# Finding a target maximum zone-centre phonon frequency without LO shift within crystals that contain selenium

Which of 10 crystals that contain selenium has a maximum zone-centre phonon frequency without LO shift of 360.76 cm⁻¹, within 10.00 cm⁻¹? I calculate the maximum zone-centre phonon frequency without LO shift with PET-OMat-S+D3(BJ) in UPET 0.3.1, one candidate at a time.

Earlier calculations provide the volume per atom for each candidate, as follows.

| candidate | structure | volume per atom (Å³) |
|---|---|---|
| Sb4Te5Se | C2/m | 30.825 |
| BeCd5SeS5 | Cm | 23.518 |
| Ga3InSe2S2 | P3m1 | 24.182 |
| Al2SeS | P-6m2 | 22.860 |
| Cd5Te4Se | I-4 | 33.416 |
| Sb6Te7Se2 | C2/m | 30.553 |
| BiPTe2Se | R3m | 27.236 |
| CdSe | wurtzite | 28.728 |
| RbLiSe | P4/nmm | 25.453 |
| Sn3SeS5 | R3 | 23.177 |

Earlier results for crystals that contain selenium show that those with a larger volume per atom mostly have a lower maximum zone-centre phonon frequency without LO shift. I used this to choose among the candidates.

My first calculation is for Sb6Te7Se2 and gives 166.76 cm⁻¹. That is too low, so I take a crystal with a smaller volume per atom next: RbLiSe, with 25.453 Å³. It gives 358.38 cm⁻¹. With this result, the search is complete. This is the crystal I was after.